Which of the crystals that contain aluminium has the desired formation energy?

Our goal is a formation energy of −0.5206 eV/atom, within 0.0600 eV/atom, and the candidates are 10 crystals that contain aluminium. Each is calculated separately with r2SCAN using the unnamed code.

The mean nearest-neighbour distance of every candidate is already known from earlier calculations, as the following table shows.

| candidate | structure | mean nearest-neighbour distance (Å) |
|---|---|---|
| NbAl6W | P4/mmm | 2.70 |
| Mg2AlTl | F-43m | 3.07 |
| Al6SbAs5 | P3m1 | 2.47 |
| Zn2AlAgS4 | I-42m | 2.31 |
| AlGaIn2Te4 | I-42m | 2.83 |
| TbAl4 | Imma | 2.77 |
| AlGa2In3N6 | P3m1 | 2.00 |
| Y2Sc3AlN6 | C2/m | 2.21 |
| AlGa2InAs4 | Amm2 | 2.48 |
| AlBiO3 | R3c | 1.96 |

Among crystals that contain aluminium, a larger mean nearest-neighbour distance has mostly gone together with a higher formation energy in earlier results, and the search uses this to decide which candidate to try.

For the first candidate, NbAl6W, the formation energy is found to be −0.3113 eV/atom. That result is too high, so a crystal with a smaller mean nearest-neighbour distance comes next: AlGa2InAs4, whose mean nearest-neighbour distance is 2.48 Å. It gives −0.4611 eV/atom. This crystal is therefore the one the search was looking for.